This memo sets out a search for the share of Zn replaced by Hg giving ZnTe (zinc blende) a Young's modulus of 63 GPa within 1 GPa, using PBEsol calculations in Quantum ESPRESSO 7.5. For this study, calculations are possible at 0, 25, 50, 75 and 100 % and at no other setting.

Starting at 75 %, the value obtained is 41 GPa. The result falls short of the target, but one run cannot show the trend. A second run at 25 % gives 54 GPa. Still short of the target, though moving towards it. At 0 %, further on, the result is 63 GPa. That is close enough to the target, and the search stops at this point.

All calculations referred to above are set out below in the order performed.

```
share replaced (%)  Young's modulus (GPa)
75                                     41
25                                     54
0                                      63
```